### Searching crystals of space group Cmmm that contain molybdenum for a target formation energy

This section searches 9 crystals of space group Cmmm that contain molybdenum for a formation energy of −0.062 eV/atom within 0.005 eV/atom. Each candidate is calculated in turn with AM05 in VASP. The table below lists the known mean atomic mass of every candidate.

| candidate | mean atomic mass (u) |
|---|---|
| WMo | 139.9 |
| NbCo2Mo | 76.7 |
| TiCo2Mo | 65.4 |
| NbMo3 | 95.2 |
| AlCo2Mo | 60.2 |
| Co2WMo | 99.4 |
| TaMo3 | 117.2 |
| TiMo3 | 83.9 |
| TaCo2Mo | 98.7 |

Earlier results for crystals of space group Cmmm that contain molybdenum show that those with a higher mean atomic mass mostly have a higher formation energy. This guides the choice of candidates. For the first candidate, TiCo2Mo, the calculation yields −0.134 eV/atom. Since the result is too low, the next candidate has a higher mean atomic mass. We choose TaCo2Mo (98.7 u) and obtain −0.056 eV/atom. A straight line through the last two results crosses the target at a mean atomic mass near 96.1 u. We therefore calculate NbMo3, whose mean atomic mass of 95.2 u is closest, and get −0.061 eV/atom. The value lies within the tolerance, so this is the crystal in question and no further candidates need checking.